**Locating a crystal with a given electron affinity among films that contain tellurium**

The task is to find, among 12 films that contain tellurium, a crystal whose electron affinity is 3.09 eV to within 0.05 eV. Candidates are computed one by one with r2SCAN in GPAW 26.7.0. The band gap of each candidate is known from earlier calculations and is listed below.

```json
[
  {"candidate": "Ca2TeSe(11-20)", "crystal structure": "R3m", "film": "7.1 Å", "band gap (eV)": 2.677},
  {"candidate": "Hg3Te2Se(100)", "crystal structure": "I-4m2", "film": "9.0 Å", "band gap (eV)": 0.848},
  {"candidate": "Zn3TeSeS(100)", "crystal structure": "Imm2", "film": "4.0 Å", "band gap (eV)": 2.372},
  {"candidate": "MgCd2Te2Se(11-20)", "crystal structure": "P3m1", "film": "4.5 Å", "band gap (eV)": 2.740},
  {"candidate": "Rb2TeCl6(111)", "crystal structure": "Fm-3m", "film": "6.1 Å", "band gap (eV)": 2.946},
  {"candidate": "B2Te5(100)", "crystal structure": "I4/m", "film": "7.6 Å", "band gap (eV)": 1.042},
  {"candidate": "MgTe2(110)", "crystal structure": "Pa-3", "film": "5.0 Å", "band gap (eV)": 1.296},
  {"candidate": "Ge6TeSe5(010)", "crystal structure": "Cm", "film": "17.8 Å", "band gap (eV)": 0.773},
  {"candidate": "BaTeS2(100)", "crystal structure": "P-42_1m", "film": "14.4 Å", "band gap (eV)": 1.465},
  {"candidate": "ZnTe(110)", "crystal structure": "zinc blende", "film": "8.7 Å", "band gap (eV)": 2.341},
  {"candidate": "Cd2HgTe2Se(11-20)", "crystal structure": "P3m1", "film": "9.0 Å", "band gap (eV)": 1.363},
  {"candidate": "Cu2GeTeS2(100)", "crystal structure": "Imm2", "film": "7.8 Å", "band gap (eV)": 0.530}
]
```

For films that contain tellurium, previous results suggest that the electron affinity is mostly smaller where the band gap is larger. The choice is guided by this.

The search begins with Cu2GeTeS2(100), which gives 4.59 eV.

Too high. The next candidate, Zn3TeSeS(100), has a larger band gap (2.372 eV) and gives 3.09 eV.

So this crystal is the answer, matching 3.09 eV closely enough.